This section asks which biaxial strain in the (0001) plane gives TiAs (NiAs type) a volume per atom of 17.01 Å³, within 0.02 Å³, and answers it with PBEsol calculations in GPAW 26.7.0. Calculations can be done at -0.8, 0, +0.8 and +1.6 % and at no other setting.

At 0 %, the first run gives 17.13 Å³.

It is known that stretching a crystal usually gives it more volume. With the current value too high, the search continues at -0.8 %, which yields 17.01 Å³.

This agrees with 17.01 Å³ to within the tolerance, and the search is complete.